There are 11 crystals that contain indium to choose from. The aim is a minimum direct gap of 1.4 eV, within 0.1 eV. Candidates are calculated one after the other with PBE in Quantum ESPRESSO. The structures used here were not relaxed with the same method. Their relaxation had been done with PBEsol.

For every candidate, the mean atomic mass is known beforehand. The following table gives it.

```
candidate     structure  mean atomic mass (u)
GaIn3P4            Amm2                 67.26
Sc2Al2GaInN6         C2                 34.37
In2Se3             Imm2                 93.31
AlGa2InO6         P-3m1                 37.72
Sc5In2N7           C2/m                 39.46
LaIn2N3           P-3m1                 68.43
Sc4InN5            C2/m                 36.47
YGa2InN4            R3m                 49.90
InBiC3N6            R3c                 40.35
In2BrCl            R-3m                 86.25
InAlN2               Pm                 42.45
```

Within crystals that contain indium, crystals with a higher mean atomic mass mostly show a smaller minimum direct gap. This comes from earlier results. It guides which candidate we try.

The first crystal tried is LaIn2N3. The result is 1.0 eV.

This result is too low. A crystal with a lower mean atomic mass is tried next. That is GaIn3P4, with a mean atomic mass of 67.26 u. It gives 0.6 eV.

Against the rule of thumb, GaIn3P4 moved the value away from the target. The mean atomic mass is therefore not the only thing that matters. The search proceeds. Since the result is too low, the next candidate has a lower mean atomic mass. It is InAlN2, whose mean atomic mass is 42.45 u. The calculation gives 1.8 eV.

A linear estimate from the last two results points to a mean atomic mass of about 50.72 u. The closest remaining candidate is YGa2InN4, with 49.90 u. Its result is 1.4 eV.

The value meets the target of 1.4 eV. The search ends with this crystal.